### Search for the strain along [1-100] under uniaxial stress that gives BN (wurtzite) a target volume per atom

At which strain along [1-100] under uniaxial stress does the volume per atom of BN (wurtzite) come to 5.90 Å³, within 0.01 Å³? Calculations with PET-OMAD-S, run in UPET, are used to answer this. No settings other than -1, 0, +1 and +2 % are available for runs.

First, 0 % is tried, giving 5.87 Å³. The value so far is too low. Since stretching a crystal usually gives it more volume, +1 % was run next. It gave 5.92 Å³. 0 % and +1 % are neighbouring settings. The target of 5.90 Å³ lies between their results, but neither is within the tolerance. The closest is +1 %, with 5.92 Å³. Linear interpolation between the two results puts the target at about +0.6 %.